Question: which of 12 crystals that contain vanadium reaches a formation energy of −0.462 eV/atom, to within 0.100 eV/atom? Candidates are run one after another with PBEsol in VASP. Earlier calculations have already provided the mean nearest-neighbour distance for all candidates. They are:

```
candidate          mean nearest-neighbour distance (Å)
Ca2ScVO6 (P4/mmm)                                2.042
Ta5VC3N3 (Imm2)                                  2.053
LiLaV2O7 (I-4m2)                                 1.902
K2TaVO6 (P4/mmm)                                 2.075
VMn (CsCl type)                                  2.457
VMoSiGe3 (Cm)                                    2.613
Hf2VWO8 (C222)                                   1.977
Nb4VN5 (I4/m)                                    2.118
VPt2Si (P2_1/m)                                  2.447
Ba2TaVO6 (P4/mmm)                                2.150
HfTiVWO8 (P2)                                    1.939
V6CN2 (P312)                                     1.975
```

Among crystals that contain vanadium, a larger mean nearest-neighbour distance has mostly gone with a higher formation energy in earlier results, and the search uses that as a guide. Starting with Nb4VN5, we get −1.202 eV/atom. That is too low, so next comes a crystal with a larger mean nearest-neighbour distance: Ba2TaVO6, at 2.150 Å. It gives −2.945 eV/atom. The rule of thumb fails for Ba2TaVO6, whose result is further from the target. So the mean nearest-neighbour distance alone isn't enough, and the search continues. Since that is too low, we pick VMoSiGe3, whose mean nearest-neighbour distance is larger at 2.613 Å. Its result is −0.297 eV/atom. Too high. We move to a smaller mean nearest-neighbour distance and try VMn (2.457 Å), which gives −0.330 eV/atom. That is too high, so next comes a crystal with a smaller mean nearest-neighbour distance: VPt2Si, at 2.447 Å. It gives −0.490 eV/atom. That matches the target of −0.462 eV/atom, so the search ends here.